# Searching among crystals of four elements for a target maximum zone-centre phonon frequency without LO shift

Among 9 crystals of four elements, we search for one with a maximum zone-centre phonon frequency without LO shift of 158 cm⁻¹ within 20 cm⁻¹, calculating each candidate separately with PBEsol in the unnamed code.

The table below lists the bulk modulus of every candidate, taken from earlier calculations.

```
candidate    structure  bulk modulus (GPa)
ZnCd3HgSe5          Cm                  54
Mg2SiGeO6         C2/m                 192
Al2Ga3Sb4As       Imm2                  55
AlGaBiAs          P3m1                  52
CsRbPb2Br6      Pmn2_1                  16
AlCoNiIr          Pmmm                 216
HfWMoC3           P3m1                 330
V2WCN2            P3m1                 364
Zn2CdHgSe4         R3m                  56
```

The choice was guided by earlier results for crystals of four elements, among which those with a higher bulk modulus mostly also have a higher maximum zone-centre phonon frequency without LO shift. The first calculation, for ZnCd3HgSe5, gives 209 cm⁻¹. Since the value is too high, the next candidate is CsRbPb2Br6, with a lower bulk modulus of 16 GPa. Its result is 148 cm⁻¹. The result matches the target of 158 cm⁻¹ within the tolerance, so this crystal is the one sought.